## The band gap of TiSi2C3 (P3m1) as a function of biaxial strain in the (0001) plane

This section follows a search for the biaxial strain in the (0001) plane at which the band gap of TiSi2C3 (P3m1) equals 1.179 eV within 0.007 eV, using WC in FLEUR. These calculations start from structures relaxed with PBEsol, not with the method used for the properties themselves. We cannot choose the setting freely, because runs are possible only at -1.5, -0.75, 0, +0.75 and +1.5 %.

We start at +0.75 % and obtain 1.252 eV. That is too high, and a single run does not show which way to move, so a second run follows at 0 %. It gives 1.230 eV.

A straight line through the last two runs reaches the target at about -1.74 %. The nearest setting available is -1.5 %, which gives 1.161 eV. Since the results at -1.5 % and 0 % bracket the target, we choose -0.75 %, which lies between them, and obtain 1.195 eV. No setting meets the tolerance. The target of 1.179 eV falls between the results for the neighbouring settings -1.5 % and -0.75 %, and there is no setting between these two to try. Of the two, -0.75 % comes closer, giving 1.195 eV. Interpolating linearly, we would expect the target near -1.10 %.